Target Fermi velocity for MnCo3 (P4/mmm): a search over the biaxial strain in the (001) plane

I looked for the biaxial strain in the (001) plane at which the Fermi velocity of MnCo3 (P4/mmm) reaches 2.21 ×10⁵ m/s, within 0.01 ×10⁵ m/s, by calculating it with PBE in FLEUR MaX-R8.1. Before these calculations, I relaxed all structures with PBEsol. Only -2, -1, 0, +1 and +2 % can be used as settings.

A first run at 0 % results in 2.09 ×10⁵ m/s.

The result falls short of the target, but from one run I cannot tell whether to increase or decrease the setting. A second run at +2 % gives 1.96 ×10⁵ m/s.

A straight line through the last two runs reaches the target at about -1.8 %. The nearest available setting is -2 %, which gives 2.21 ×10⁵ m/s.

The value is within the tolerance, so the search was complete after three runs.